# A search among crystals that contain cobalt for a given density

Among 16 crystals that contain cobalt, we look for a density of 9.827 g/cm³, within 0.300 g/cm³, and run PET-OMat-S in UPET 0.3.1 on one candidate at a time. The known mean atomic mass of all candidates appears in the table below.

```
candidate              mean atomic mass (u)
Nb3Co7W3 (R3m)                         95.6
LiCo2O4 (Imma)                         27.0
Co3NiSi8 (R-3m)                        38.3
Fe2CoPtB4 (Pm)                         51.1
CoNiPt2 (I-4m2)                       126.9
AlCo2Ru (Heusler)                      61.5
MgCo4S6 (R-3)                          41.1
TiTaNb2Co4 (Amm2)                      81.3
Zn2GaCoN (P4/mmm)                      54.7
Fe3Co10Pd (P3m1)                       61.7
CoRu2 (P-62m)                          87.0
CoNi2Pt (R3m)                          92.8
Nb2CoCuSn2 (P3m1)                      91.0
CoNiSi (half-Heusler)                  48.6
Co6NiPd (Pm)                           64.8
CoCu2SnS4 (Fmm2)                       54.1
```

The search draws on earlier results for crystals that contain cobalt, in which the density is mostly higher where the mean atomic mass is higher.

CoNi2Pt comes first and gives 12.502 g/cm³. Since the value lies above the target, we choose a lower mean atomic mass and calculate Fe3Co10Pd (61.7 u), which gives 9.087 g/cm³. From a linear estimate, the target lies at a mean atomic mass of about 68.4 u. Among the candidates left, Co6NiPd is closest with 64.8 u, giving 9.366 g/cm³. Too low. The next candidate, TiTaNb2Co4, has a higher mean atomic mass (81.3 u) and yields 9.652 g/cm³. The search therefore ends with this crystal after four runs.